Problem: at which pressure does the change in volume per atom of InSbS4 (Cmmm) reach −9.2 %, to within 0.3 %? We answer this with PBEsol calculations in GPAW. Keep in mind that calculations are available only at 2, 4, 6 and 8 GPa, so the answer has to be one of these settings.

The first run, at 2 GPa, gives −3.0 %. Result of the first run, at an extreme setting: too high. Settings on one side are therefore excluded, and 4 GPa is run next. It gives −5.4 %.

From the last two runs, a linear estimate gives roughly 7.2 GPa. The closest available choice is 8 GPa, where we find −9.3 %. This meets the target of −9.2 % within the tolerance, so no further runs are needed.